For MgZn3O4 (Pmm2), the strain along [100] under uniaxial stress is sought at which the uniaxial stress equals 1.01 GPa within a tolerance of 0.20 GPa. The calculations are done with r2SCAN in VASP 6.6.1. Calculations can be carried out only at the following settings: -1.6, -0.8, +0.8 and +1.6 %.

A first run is made at -0.8 %. It gives -0.97 GPa. The current value is too low. It is known that more stretching needs more tensile stress, so the search continues with +0.8 %, which yields 0.90 GPa. This is within the tolerance, and the search ends here.